At which strain along [100] under uniaxial stress does the band gap of Y3Sc2InN6 (P2/m) reach 0.51 eV, within 0.01 eV? Calculations with PW91 in FLEUR MaX-R8.1 answer this. Geometries were taken from a prior relaxation with PBEsol. Runs are available only at -1.5, -0.75, 0, +0.75 and +1.5 %.

Starting at 0 % gives a value of 0.57 eV. This is too high, and one run does not show which way to go. A second run at −0.75 % gives 0.54 eV. A linear estimate points to roughly −1.50 %, so the next run is at the nearest setting, −1.5 %. It gives 0.51 eV. This lies within the tolerance of the target, so the search ends.

The following table gives every run described above, in order of execution.

```
strain (%)  band gap (eV)
0                    0.57
−0.75                0.54
−1.5                 0.51
```